### Lattice parameter a among crystals of space group P4mm

The aim is to find, among 11 crystals of space group P4mm, one with a lattice parameter a of 4.2910 Å within 0.0500 Å. Candidates are calculated one after the other with rVV10 in VASP 6.6.1. For all candidates, the mean atomic mass is known in advance:

| candidate | mean atomic mass (u) |
|---|---|
| CdSnSe2 | 97 |
| CdSnS2 | 74 |
| MgCd3Ge2O6 | 50 |
| CdAg2SnO4 | 64 |
| TiSnPb2O6 | 68 |
| HfCdCu2O4 | 60 |
| SnPbO2 | 89 |
| ZnSnO2 | 54 |
| CdCu2SnO4 | 53 |
| MgGe2SnO4 | 44 |
| CdAu2SnO4 | 86 |

The choice is guided by earlier results for crystals of space group P4mm, in which a higher mean atomic mass mostly coincides with a larger lattice parameter a.

The first candidate is ZnSnO2, with a lattice parameter a of 3.9276 Å.

Below the target, the search moves to a higher mean atomic mass and takes TiSnPb2O6 (68 u). This gives 3.9146 Å.

The result for TiSnPb2O6 moved away from the target, against the rule of thumb, so the mean atomic mass is not all that counts. The search continues. Being below the target, this calls for a higher mean atomic mass. CdAu2SnO4, at 86 u, gives 4.3149 Å.

The crystal matches the target value 4.2910 Å within the tolerance, which ends the search.